**Which of the crystals that contain carbon has the shear modulus we need**

We are looking among 15 crystals that contain carbon for one with a shear modulus of 160 GPa, to within 6 GPa. Each candidate is calculated separately with PET-OMAD-S in UPET.

From earlier calculations we already know the volume per atom of every candidate. Here they are:

```
candidate           volume per atom (Å³)
CaZnC2O6 (R-3)                     10.65
NbMoCN (P3m1)                      10.45
Ge5C7 (Pmm2)                       10.84
Nb4W2C3 (C2/m)                     13.27
NbW2C3 (Immm)                      10.52
Si4Ge3SnC2 (Cm)                    17.34
Si4Ge2SnC3 (Cm)                    15.09
Hf2TaC3 (I4/mmm)                   11.73
Hf2Si4Ge3C3 (P3m1)                 17.21
TiSiC2 (Ima2)                      11.65
W2C (Pbcn)                         12.34
Hf2Ti2CN (P2)                      14.29
SiSnC2 (P-4m2)                     12.88
TaW4CN4 (P-6m2)                    10.25
K2PtC2 (P-3m1)                     23.28
```

Earlier results tell us that for crystals that contain carbon, the shear modulus is mostly lower when the volume per atom is larger. That guides the choice here. The first candidate is Si4Ge3SnC2. Its shear modulus comes out as 61 GPa. Since we fell short, we look for a smaller volume per atom. Ge5C7, at 10.84 Å³, gives 95 GPa. Below target, so we go to TaW4CN4, whose volume per atom is smaller at 10.25 Å³. Result: 160 GPa. That is within the tolerance, so this is the crystal we were looking for.